To find the biaxial strain in the (001) plane at which VCoSi (half-Heusler) has a volume per atom of 12.689 Å³ (within 0.020 Å³), I ran PBEsol calculations in VASP. We can run the calculations at -3, -2, -1 and 0 % and at no other setting.

The first run, at 0 %, gives 12.845 Å³.

So far the value is too high. The next setting follows from the fact that stretching a crystal usually gives it more volume, which points to −1 %. Its result is 12.694 Å³. The value is acceptably close to 12.689 Å³, so no further runs are needed.